This search looks for the biaxial strain in the (001) plane that gives Sc3Co2Ge3 (Cmcm) a mean nearest-neighbour distance of 2.524 Å, within 0.002 Å. All runs use r2SCAN in VASP 6.6.1. Runs can only be done at the following settings: -2, -1, 0, +1 and +2 %.

The first result, at +1 %, is 2.515 Å. We know that stretching a crystal usually moves its atoms apart. With the current value too low, that points toward +2 %, which comes out at 2.523 Å. The target of 2.524 Å is met within the tolerance, and the search ends here.